## Biaxial strain in the (0001) plane required for a target density in MgZn (WC type)

We want to find the biaxial strain in the (0001) plane that brings the density of MgZn (WC type) to 4.118 g/cm³, within 0.009 g/cm³. The density is calculated with PET-MAD-S 1.6, using UPET 0.3.1. Calculations can be run only at the following settings: -0.75, 0, +0.75 and +1.5 %.

A first run at +0.75 % gives 4.091 g/cm³. So far the result is too low. It is known that stretching a crystal usually lowers its density, and this points to -0.75 % as the next setting. That run gives 4.184 g/cm³. A straight line through the last two runs reaches the target at about +0.31 %. The nearest available setting is 0 %, which gives 4.137 g/cm³. The search ends without a setting inside the tolerance. Settings 0 % and +0.75 % are neighbours, and their results bracket 4.118 g/cm³ without either falling within range. Of the two, 0 % comes closest with 4.137 g/cm³. Interpolating linearly between them puts the target at about +0.31 %.